The task is to determine the biaxial strain in the (111) plane at which the mean nearest-neighbour distance of TiCo4W (F-43m) reaches 2.4656 Å, within 0.0007 Å. This is addressed by calculations with PBE in VASP 6.6.1. Calculations are available only at the following settings: 0, +0.75, +1.5 and +2.25 %.

The starting point is 0 %. The result there is 2.4711 Å.

With the first run at the limit of the range giving too high a value, the remaining settings all lie on one side of it. Of these, +1.5 % is taken next. The result is 2.4607 Å.

A linear estimate from the last two runs places the target near +0.79 %. The run is therefore made at +0.75 %, the closest available setting, and gives 2.4656 Å.

The result agrees with the target of 2.4656 Å within the tolerance, so no further runs are needed.